Matching a wanted formation energy across crystals that contain strontium

The question here is which of 13 crystals that contain strontium has a formation energy of -0.7610 eV/atom, within 0.1000 eV/atom. The formation energy is calculated for one candidate at a time with PBEsol in GPAW.

Already known for every candidate, the mean atomic mass is given in the following table.

| candidate | structure | mean atomic mass (u) |
|---|---|---|
| SrPCl | I4mm | 51 |
| SrCuSnO4 | I4mm | 48 |
| SrTaNb2O6 | Amm2 | 55 |
| SrNiCuAs2 | I-4m2 | 72 |
| BaSrCu4O4 | I-4m2 | 54 |
| BaSrTi2O6 | P4mm | 42 |
| Sr3GeSe | P3m1 | 83 |
| Sr2ScNbO6 | I4/m | 41 |
| SrGaSiH | P3m1 | 47 |
| SrZrO3 | P4mm | 45 |
| Sr2CdTeO6 | C2/m | 51 |
| SrCaHg4Bi4 | P2/m | 177 |
| Sr4Au4Bi2AsP | Imm2 | 139 |

Among crystals that contain strontium, earlier results show that those with a higher mean atomic mass mostly have a higher formation energy. This guides the choice of the next candidate.

For SrPCl, the first crystal calculated, the formation energy is -0.8894 eV/atom. The result falls short of the target, so the search moves to SrTaNb2O6, whose mean atomic mass of 55 u is higher. It gives -2.3801 eV/atom. Against the rule of thumb, the result for SrTaNb2O6 lies further from the target than before, so the mean atomic mass does not account for everything. The search proceeds. Since the result lies below the target, a crystal with a higher mean atomic mass is taken next: Sr3GeSe, at 83 u, which gives -0.8601 eV/atom. This crystal is therefore the one the search was looking for, and the search ends after three runs.